# Be2CdHgS4 (P3m1): the strain along [0001] under uniaxial stress needed for a wanted band gap

At which strain along [0001] under uniaxial stress does the band gap of Be2CdHgS4 (P3m1) reach 0.682 eV, within 0.020 eV? I answer this with PBEsol calculations in SIESTA 5.4.2. The settings I can compute are limited to -1.5, -0.75, 0, +0.75 and +1.5 %.

Run one, at 0 %: 0.880 eV. This is too high. A single run does not tell me the direction, so I add a run at -0.75 % and get 0.977 eV. From a straight line through the last two points, the target lies at roughly +1.53 %. I use +1.5 % and get 0.682 eV. The value is close enough to 0.682 eV, so I end the search after three runs.